For Nb2O5 (C2/c), the share of Nb replaced by V that gives a lattice parameter a of 12.671 Å, within 0.005 Å, is sought here with r2SCAN+D3(BJ)-ATM+SOC in the unnamed plane-wave code. The accessible settings are limited to 0, 5, 8.33 and 12.5 %, and no intermediate values can be run.

The search starts at 0 %, which gives 12.775 Å. With the first run at the end of the available range and its result too high, all remaining candidates lie on one side. 5 % is tried next and gives 12.727 Å. A straight line through the last two runs reaches the target at about 10.8 %. The nearest available setting is 12.5 %, which gives 12.670 Å. The search is complete, since this value is within the tolerance.